Finding the pressure that gives MgSnN2 (P3m1) the wanted density

We want to find the pressure at which MgSnN2 (P3m1) has a density of 5.236 g/cm³, give or take 0.030 g/cm³. To find it, we run PBEsol in VASP. The set of possible runs is limited to 0, 5, 10 and 20 GPa.

Starting at 20 GPa, the result is 5.729 g/cm³. The value so far is too high. We know that pressure raises the density, so the next setting should lie on the side that corrects this. That points to 5 GPa, which gives 5.252 g/cm³. Since this is within the tolerance of the target value, there is no need for another run.